Finding the share of Al replaced by Ga that gives Al3InO6 (R3) its wanted Debye temperature

The task: find the share of Al replaced by Ga that gives Al3InO6 (R3) a Debye temperature of 705 K, within 10 K. We use r2SCAN in the unnamed code. The available runs use 0, 33.3, 66.7 and 100 %, and nothing lies in between.

Starting at 66.7 %, we find 607 K.

This is too low, and a single run does not show which way to go. A second run at 33.3 % gives 699 K. The search ends here, since the result matches 705 K within the tolerance.